We looked for the biaxial strain in the (001) plane at which the density of Ba3PbO (Pm-3m) comes to 6.419 g/cm³, allowing a tolerance of 0.010 g/cm³. Each run used MACE-MPA-0 in MACE 0.3.16. Bear in mind that we can only look at -2.4, -1.6, -0.8 and 0 %, since those are the settings for which runs can be done here.

The search begins at 0 %, which gives 6.224 g/cm³. The value so far is too low. Since stretching a crystal usually lowers its density, the next setting to try is -0.8 %, which gives 6.289 g/cm³. A straight-line estimate through the last two runs lands at about -2.40 %. Since -2.4 % is the nearest available setting, that was run next, giving 6.416 g/cm³. The search is finished: the result lies within the tolerance, reached in three runs.